**Finding a wanted mean nearest-neighbour distance among crystals that contain molybdenum**

The task is to find which of 10 crystals that contain molybdenum has a mean nearest-neighbour distance of 2.5387 Å, within 0.0200 Å. The mean nearest-neighbour distance is calculated for one candidate at a time, with HSE06 in the unnamed plane-wave code. Each candidate's mean atomic mass is given in the following table.

```
candidate         mean atomic mass (u)
NbMoSi4 (P4/mmm)                 50.20
HfTaMo4 (Cmmm)                  123.87
NbMoSi (Fmmm)                    72.31
WMoN2 (P3m1)                     76.95
MoB (I4_1/amd)                   53.38
VMo3N4 (P-3m1)                   49.35
TiMoN2 (P312)                    42.96
TaNbMo2As8 (Pm)                  88.76
CoMo (Pmma)                      77.44
La2MoO2 (I4/mmm)                 81.15
```

The candidates are crystals that contain molybdenum. For such crystals that contain molybdenum, earlier results link a higher mean atomic mass with a larger mean nearest-neighbour distance in most cases. The choice relies on this link. The first candidate is WMoN2. Its mean nearest-neighbour distance comes out at 1.9681 Å. That is too low. The next candidate has a higher mean atomic mass. It is HfTaMo4, with a mean atomic mass of 123.87 u. It gives 2.7277 Å. This lies above the target. The search moves to a lower mean atomic mass. The candidate is TaNbMo2As8 (88.76 u), and it gives 2.5551 Å. That is the crystal looked for. No further candidates are needed.